The shear strain between [001] and [110] at which the band gap of CdS (zinc blende) reaches 0.91 eV, within 0.01 eV, is sought by calculations with PBEsol in FLEUR. Before these calculations, the structures were relaxed with r2SCAN. Runs are possible only at the following settings: 0, +2.25, +4.5 and +6.75 %.

A first run is made at 0 % and gives 0.95 eV. The first run was made at one end of the available settings, and its value was too high. Only settings on one side remain, so +4.5 % was run next. It gave 0.86 eV. A straight line through the last two runs reaches the target at about +2.0 %. The nearest available setting, +2.25 %, gives 0.91 eV. With this, 0.91 eV is reached within the tolerance, and no further setting is tried.